Search among 11 crystals that contain germanium for an effective hole mass of 3.129 mₑ (tolerance 0.100 mₑ). Each candidate run separately, PW91 in SIESTA.

Earlier calculations give the following minimum direct gap for the candidates.

```
candidate,structure,minimum direct gap (eV)
Si2GeSnO8,P1,2.7
Ti2Pt2SiGe,P-4m2,0.9
Ba2GePbF12,C2/m,2.6
Si2GeCO8,C2,4.1
Si9Ge,I-4m2,0.6
ZrGeO4,Cmmm,1.0
Ba4GeTe4Se,R3m,0.9
Sr4GeTe4Se,R3m,1.1
Mg2Zn2GeO5,R3m,1.2
GeSe4C,Cc,1.1
Si2GeSnO8,C2,2.9
```

Guide for the search: in earlier results for crystals that contain germanium, effective hole mass mostly rises with minimum direct gap, a larger minimum direct gap going with a larger effective hole mass.

Run 1, Si9Ge: effective hole mass 0.195 mₑ. To bring the result up, Si2GeSnO8 (C2) is calculated next, with a larger minimum direct gap of 2.9 eV. It gives 3.158 mₑ. Accepted as the crystal looked for. Total: two runs.